The question here is which share of B replaced by Ga gives AlB3N4 (Amm2) a lattice parameter a of 3.16 Å, to within 0.03 Å. Calculations with PBE, run in GPAW, are used to answer it. Calculations are available only at the following settings: 0, 33.3, 66.7 and 100 %.

Starting at 0 %, the result is 2.70 Å. At the outer end of the range, the first run fell short of the target. This leaves one direction open, and the protocol continues with 33.3 %. The value obtained there is 2.83 Å. The last step was not yet far enough. The next setting, 66.7 %, lies beyond it and gives 3.07 Å. The direction was right and the step too short, so 100 % is tried next and yields 3.22 Å. The target of 3.16 Å lies between the results for 66.7 % and 100 %, which are neighbouring settings, but neither result is within the tolerance. The closest is 100 %, with 3.22 Å. A straight line between the two results reaches the target at about 87 %.